## Finding the pressure that gives Ba2HgB2O6 (R-3m) the wanted mean nearest-neighbour distance

Here we search for the pressure that gives Ba2HgB2O6 (R-3m) a mean nearest-neighbour distance of 1.7091 Å, within 0.0020 Å. Each run is a calculation with SevenNet-l3i5+D3(BJ) in SevenNet. One practical point before we go on: calculations can be done only at 0, 4, 8 and 12 GPa.

For a start, we try 0 GPa, which gives 1.7419 Å.

So far the value is too high. Here some physics helps: pressure usually brings the atoms closer together. Following that, we try 8 GPa and get 1.7187 Å.

With a straight line through the two latest results, we expect the target near 11.3 GPa. The nearest setting we have is 12 GPa, and there we get 1.7101 Å.

This result is within the tolerance, and we are done after three runs.